Runs with PET-OMat-S in UPET 0.3.1 are used to find the share of Mg replaced by Hg at which MgTe (zinc blende) reaches a lattice parameter a of 6.6220 Å. A deviation of up to 0.0050 Å is accepted. We can run at 0, 25, 50 and 75 %. No other settings are possible.

First run: at 25 %, the value is 6.5496 Å. Too low so far. To find the direction, we try 75 %. The result is 6.6225 Å. This is close enough to the target of 6.6220 Å. The search is complete.